### Dependence of the lattice parameter c of Si4Ge2SnC3 (R3m) on pressure

The question was at which pressure the lattice parameter c of Si4Ge2SnC3 (R3m) comes to 43.983 Å, within 0.020 Å. We answered it with PBE calculations in CP2K 2026.2. Calculations are available only at 0, 1.5, 3 and 4.5 GPa.

At 3 GPa, the first calculation gave 44.095 Å. So far the result is too high. It is known that pressure usually shortens the lattice parameters. The search therefore moves to 4.5 GPa. There the value is 43.984 Å. This meets the tolerance. In total, the search required two runs.